At what biaxial strain in the (010) plane is the density of Ca2FeMoO6 (P2_1/c) equal to 4.855 g/cm³, within 0.020 g/cm³? We settle this with PET-MAD-S 1.6 calculations in UPET 0.3.1. Only the settings -3, -1.5, 0, +1.5 and +3 % can actually be computed here.

Starting at 0 %, we obtain 5.022 g/cm³.

We are too high at the moment. Recall that stretching a crystal usually lowers its density. Following that, we try +1.5 % next, which gives 4.938 g/cm³.

From a linear estimate, the target should lie near +3.0 %. The closest setting available is +3 %, giving 4.858 g/cm³.

That is within the tolerance, so the search ends here after three runs.